# Reaching a target lattice parameter a in AlAs (zinc blende) by adjusting the share of Al replaced by Ga

The target is a lattice parameter a of 5.6851 Å for AlAs (zinc blende), with a tolerance of 0.0008 Å. Runs with PET-OMat-S+D3(BJ) in UPET are made at different values of the share of Al replaced by Ga until it is met. The accessible settings are limited to 0, 25, 50, 75 and 100 %.

At 0 %, the first calculation gives 5.6700 Å. The opening run, at an outermost setting, returned a value below the target. All remaining candidates lie on one side of it. The search continues with 50 %, which gives 5.6762 Å.

Since the last step fell short, the setting is pushed further to 75 %. The result is 5.6802 Å. The value moved toward the target but did not reach it. A run further along, at 100 %, gives 5.6851 Å. This result is within the tolerance. No further run is needed.